Selecting among crystals of space group Pm-3m that contain bromine by bulk modulus

We search 11 crystals of space group Pm-3m that contain bromine for a bulk modulus of 10.61 GPa, allowing 0.40 GPa. One candidate at a time is calculated with PET-OMAD-S in UPET 0.3.1.

Earlier calculations give the volume per atom of each candidate:

```
candidate  volume per atom (Å³)
Na4Br3F                    23.6
Na4IBr3                    28.0
Li4IBr3                    21.5
Na4Br3Cl                   25.2
Na4I3Br                    31.3
Rb4Br3Cl                   38.9
K4HBr3                     33.4
Rb4I3Br                    46.6
K4Br3Cl                    34.0
Na3LiBr4                   24.7
Li4I3Br                    24.3
```

Guide for the search: in earlier results for crystals of space group Pm-3m that contain bromine, a larger volume per atom mostly came with a lower bulk modulus. The calculation for Na3LiBr4, the first candidate, gives 21.98 GPa. This is too high, so the next candidate has a larger volume per atom: Rb4I3Br, at 46.6 Å³. It gives 10.44 GPa. The match is within the tolerance, so the search over crystals is complete.